## Biaxial strain in the (001) plane and the in-plane stress of SiSn (Pmma)

At which biaxial strain in the (001) plane does the in-plane stress of SiSn (Pmma) reach -1.4 GPa, within 0.1 GPa? Calculations with PBE in VASP answer this question. Calculations can only be run at -1.5, -0.75, +0.75 and +1.5 %.

At -0.75 %, the first run gives -0.7 GPa. Because more stretching needs more tensile stress, a value that is too high calls for a move toward -1.5 %. The run there gives -1.4 GPa. With this, the search is complete after two runs.